Finding a suitable minimum direct gap among crystals of space group P-6m2

The aim is to find, among 16 crystals of space group P-6m2, a crystal with a minimum direct gap of 1.42 eV, allowing 0.10 eV. Calculations with LDA in SIESTA 5.4.2 are done for one candidate after another. Each candidate's formation energy is known from earlier calculations. These values are shown below.

```
candidate	formation energy (eV/atom)
Pb6TeSe5	-0.390
WTeSe	-0.232
Ca2TeSe	-1.899
BN	-1.731
MoSeS	-0.928
GaInTeSe	-0.406
GeSnC2	1.316
Mg5CdO6	-2.783
LiScS2	-1.817
Mo2Se3S	-0.805
GaInSe2	-0.516
CdZnS2	-0.609
Na6BiSb	-0.458
Mg5ZnO6	-2.913
GaInSeS	-0.627
Mg5HgO6	-2.645
```

Earlier results for crystals of space group P-6m2 show that those with a higher formation energy mostly have a smaller minimum direct gap. This trend guides the choice among the candidates.

1. For BN, the first candidate, the calculated minimum direct gap is 4.17 eV.
2. Since the value is too high, we move to a crystal with a higher formation energy, namely GeSnC2 at 1.316 eV/atom. Its result is 1.42 eV.

Since this result falls within the tolerance, this is the crystal that was sought, found after two runs.